For AlGa2As3 (Imm2), I searched for the biaxial strain in the (001) plane that sets its volume per atom to 23.18 Å³, within 0.04 Å³, using PBEsol in GPAW. Only the following settings could be computed: -1.6, -0.8, 0, +0.8 and +1.6 %.

The first calculation, at 0 %, comes out at 23.01 Å³. So far the value was too low. It is well established that stretching a crystal usually gives it more volume, so the next setting to try was +1.6 %, and it gave 23.38 Å³. Drawing a straight line through the last two results, I expect the target near +0.74 %. I ran the closest available setting, +0.8 %, and got 23.20 Å³. Since this is within the tolerance, there was no need for another run.